At which biaxial strain in its plane does the mean nearest-neighbour distance of Nb2SeS3 (single layer) reach 2.487 Å, within 0.002 Å? I answer this with PBEsol calculations in GPAW 26.7.0. Only the following settings can be used for a run: 0, +1.2, +2.4 and +4.8 %.

The run at 0 % comes first and gives 2.476 Å. At this point the result was too low. It is known that stretching a crystal usually moves its atoms apart, so the next run used +1.2 % and gave 2.484 Å. Moving the same way again, I run at +2.4 %, since the last step did not go far enough. The result is 2.493 Å. Neither +1.2 % nor +2.4 % is close enough, although the target of 2.487 Å lies between their results and no setting sits between them. The better of the two is +1.2 % at 2.484 Å. Drawing a straight line between the two results, I estimate about +1.6 %.